At which biaxial strain in the (110) plane does the minimum optical phonon frequency of Ti2N (rutile) reach 53.9 cm⁻¹, within 2.0 cm⁻¹? Calculations with HSE06 in the unnamed plane-wave code answer this. The runs are limited to -3, -2, -1 and 0 %.

The first run, at 0 %, gives 72.2 cm⁻¹. The first run sat at the edge of the available settings. Its value came out too high. All remaining candidates lie on one side, and −1 % is next. It yields 65.9 cm⁻¹. The last two runs, joined by a straight line, hit the target near −2.9 %. The closest available setting is −3 %, which gives 48.7 cm⁻¹. By a linear estimate, the target lies at about −2.4 %. The next run is at −2 %, the nearest available setting. It yields 59.9 cm⁻¹. Between −3 % and −2 % the result passes the target of 53.9 cm⁻¹. Still, neither setting comes within the tolerance. We report −3 %, with 48.7 cm⁻¹, as the closest. The target would be reached at about −2.5 % on a straight line between them.